**Finding the biaxial strain in the (11-20) plane that gives MgZn2Te3 (P3m1) a chosen volume per atom**

At which biaxial strain in the (11-20) plane does the volume per atom of MgZn2Te3 (P3m1) come to 29.91 Å³, within 0.06 Å³? Calculations with r2SCAN in VASP answer this. Runs are available only at the following settings: -1.6, -0.8, 0, +0.8 and +1.6 %.

The search starts at 0 %, which gives 30.23 Å³.

The value so far is too high. Since stretching a crystal usually gives it more volume, the next setting to try is -1.6 %, and it gives 29.68 Å³.

Drawing a straight line through the last two results puts the target near -0.93 %. The closest setting on offer is -0.8 %, and it gives 29.95 Å³.

So the answer is -0.8 %, which gives 29.95 Å³. It took three runs to get there.